A density of 4.875 g/cm³, to within 0.200 g/cm³, is sought among 12 crystals of four elements. One candidate at a time is calculated with MS2 in VASP 6.6.1.

For each candidate, the mean atomic mass is available in advance, as shown below.

```json
[
  {"candidate": "TaW2MoN4", "structure": "Amm2", "mean atomic mass (u)": 88},
  {"candidate": "K2ScBO4", "structure": "F-43m", "mean atomic mass (u)": 25},
  {"candidate": "CaZr2PbO6", "structure": "I-42m", "mean atomic mass (u)": 53},
  {"candidate": "KAs4IO6", "structure": "P6/mmm", "mean atomic mass (u)": 47},
  {"candidate": "AlGa5P2N4", "structure": "Cm", "mean atomic mass (u)": 41},
  {"candidate": "TaNbIn2O8", "structure": "P2", "mean atomic mass (u)": 53},
  {"candidate": "Ti2TaRuSi4", "structure": "Pmmm", "mean atomic mass (u)": 61},
  {"candidate": "Cd4TeSeS2", "structure": "Cm", "mean atomic mass (u)": 90},
  {"candidate": "CaGeSn2O6", "structure": "P4/mmm", "mean atomic mass (u)": 45},
  {"candidate": "TaNbAg2O6", "structure": "R-3", "mean atomic mass (u)": 59},
  {"candidate": "Ba2ScTaO6", "structure": "Pmm2", "mean atomic mass (u)": 60},
  {"candidate": "Mg3SnTe2Se2", "structure": "Pmmm", "mean atomic mass (u)": 76}
]
```

The choice is guided by earlier results for crystals of four elements, in which the density is mostly higher where the mean atomic mass is higher.

Starting with K2ScBO4, the result is 2.690 g/cm³.

As the value lies below the target, AlGa5P2N4 is selected, having a higher mean atomic mass of 41 u. It gives 4.997 g/cm³.

The search is ended here, since this crystal is the one sought. It was found after two runs.